The question is which of the 15 crystals of four elements reaches an effective electron mass of 0.502 mₑ within 0.060 mₑ. Each candidate gets its own calculation with optB86b-vdW in VASP. Before these calculations, all crystal structures had been relaxed with r2SCAN.

The band gap of each candidate is known from earlier calculations. The table lists it.

```
candidate           band gap (eV)
Al2BAsP2 (I-4m2)              0.8
MgTaNbO6 (P-42_1m)            2.4
Sc3AlIn2N6 (Cm)               1.4
ZnAlGaSe4 (I-4)               1.9
Sr2HfTiO6 (Amm2)              2.5
Al3In2As3P2 (R3m)             0.9
BaCaTi2O6 (P4/mmm)            1.8
GeSn2Te2Se (P3m1)             0.4
CsSnI2Br (P4/mmm)             0.4
NbPb2BiO6 (Amm2)              1.7
CaTi2PbO6 (P4/mmm)            1.9
AlIn2As2P (Imm2)              0.5
GeSnSeS3 (P1)                 1.9
MgAl2SnO6 (R32)               1.7
ScZnInO4 (R3m)                1.8
```

For crystals of four elements, earlier results link band gap and effective electron mass. A larger band gap usually comes with a larger effective electron mass. The next candidate is chosen on this basis.

BaCaTi2O6 goes first and gives 0.582 mₑ.

The value is too high. So the next pick is NbPb2BiO6, whose band gap is smaller, at 1.7 eV. It gives 0.583 mₑ.

This is a step away from the target, contrary to the rule of thumb. The band gap of NbPb2BiO6 did not predict it well. The search continues. To bring the value down I chose Sc3AlIn2N6, whose band gap of 1.4 eV is smaller. Its result is 0.506 mₑ.

This crystal matches the target. The search ends after three runs.